The question is which of 15 crystals that contain arsenic has a density of 3.322 g/cm³, within 0.100 g/cm³. To answer it, the density is calculated with PBEsol in VASP, one candidate after the other. Each candidate is listed here with its mean atomic mass, which needs no new calculation.

```
candidate         structure  mean atomic mass (u)
Sr3AsCl3              Pm-3m                    63
Al5Sb3As2               R3m                    65
Ga3In3Sb3AsP2            Pm                    88
AlAs            zinc blende                    51
Ga3Sb2AsN2               Cm                    69
In6BAs2P5              I4mm                    72
SbAsTe2Se              Imm2                   106
CuGeAsSe                R3m                    73
AlGa3Sb2As2           P-4m2                    79
Mg2Hg2Ge3PbAs8           C2                    92
AlIn2SbAs2            I-4m2                    88
AlB4AsP4               Imm2                    27
In2B2AsP3               R3m                    52
CaCuAs               P4/nmm                    60
Ga8Sb3As4N             P3m1                    77
```

For crystals that contain arsenic, earlier results suggest that the mean atomic mass and the density tend to rise together. Candidates with a higher mean atomic mass are therefore expected to have a higher density.

First in line is AlIn2SbAs2, with a calculated value of 5.178 g/cm³.

This is too high, so a crystal with a lower mean atomic mass is tried next: In2B2AsP3, whose mean atomic mass is 52 u. It gives 4.846 g/cm³.

Too high. A lower mean atomic mass should help, so AlB4AsP4 (27 u) comes next and yields 3.333 g/cm³.

This crystal is the one that was looked for, and the search ends here.